# Finding a crystal with a chosen effective electron mass among crystals that contain carbon

I look for an effective electron mass of 0.487 mₑ, within 0.007 mₑ, among 8 crystals that contain carbon. Each candidate is calculated separately with PBEsol+D3 in SIESTA. I relaxed all crystal structures with PBEsol before these calculations.

Known band gaps of the candidates, from earlier calculations:

```
candidate         band gap (eV)
Sn5PbC6 (P3m1)            0.579
Si4Ge3SnC8 (R3m)          1.168
Si4GeSn3C8 (R3m)          0.803
Ge5PbC6 (P3m1)            0.951
Si6SnC7 (R3m)             0.374
Ge2CO6 (C222)             3.302
Si2CO6 (C222)             5.928
Sn2CO6 (C222)             1.626
```

Previous results for crystals that contain carbon link band gap and effective electron mass. Those with a larger band gap mostly have a larger effective electron mass, and I choose on that basis. The first calculation, for Sn2CO6, gives 0.403 mₑ. Below target. The next choice is Ge2CO6, with a larger band gap of 3.302 eV, giving 0.483 mₑ. This crystal fits, which ends the search.